**Tuning the mean nearest-neighbour distance of LaAl2BiO6 (P4_2/mcm) through the biaxial strain in the (001) plane**

The aim of this part of the work was to locate the biaxial strain in the (001) plane for which the mean nearest-neighbour distance of LaAl2BiO6 (P4_2/mcm) equals 1.9930 Å within a tolerance of 0.0010 Å. The calculations were carried out with PBEsol in VASP. Since runs are possible only at -3, -2, -1 and 0 %, the answer is restricted to these values.

At 0 %, the initial run gives 2.0158 Å.

It is known that stretching a crystal usually moves its atoms apart. As the current result was too high, this pointed to -1 % as the next setting, and the run there gave 2.0079 Å.

From a linear estimate through the previous two runs, the target should lie at about -2.9 %. The closest setting that can be used is -3 %, and it gives 1.9932 Å.

The run at -3 % meets the target with a value of 1.9932 Å, concluding the search after three runs.